The question is which of 10 films with (110) faces has an electron affinity of 4.061 eV, within 0.050 eV. I calculated the electron affinity one candidate at a time with LDA in GPAW. The crystal structures come from a prior r2SCAN relaxation.

From earlier calculations I already had the band gap of each candidate:

| candidate | crystal structure | film | band gap (eV) |
|---|---|---|---|
| MgScGa(110) | half-Heusler | 9.0 Å | 0.15 |
| SrCaTe2(110) | P4/mmm | 19.4 Å | 1.66 |
| Cs2PtH3F3(110) | Fmm2 | 12.4 Å | 2.26 |
| PbS(110) | rock salt | 12.5 Å | 1.02 |
| SnSeS(110) | Imma | 10.6 Å | 0.46 |
| K2SiF6(110) | Fm-3m | 5.7 Å | 6.64 |
| SiGe(110) | zinc blende | 4.0 Å, H-capped | 2.18 |
| MgSe(110) | zinc blende | 16.8 Å | 2.54 |
| ZnS(110) | zinc blende | 11.4 Å | 2.20 |
| Pb2TeSe(110) | P4mm | 12.7 Å | 0.74 |

I chose the next candidate using a trend from earlier results: for films with (110) faces, a larger band gap mostly means a smaller electron affinity. For SnSeS(110), my first candidate, the electron affinity is 5.341 eV. With the value too high, the next candidate is MgSe(110), with a larger band gap (2.54 eV). It yields 3.859 eV. A linear estimate from the last two results gives a band gap of roughly 2.26 eV, so I went with Cs2PtH3F3(110) (2.26 eV), the closest left, and got 3.332 eV. That result for Cs2PtH3F3(110) goes against the trend, so the band gap alone doesn't decide it. I continued from this point. To bring the value up, Pb2TeSe(110) is chosen for its smaller band gap (0.74 eV). Result: 4.092 eV. That matches 4.061 eV, so this is the crystal I was after, found in four runs.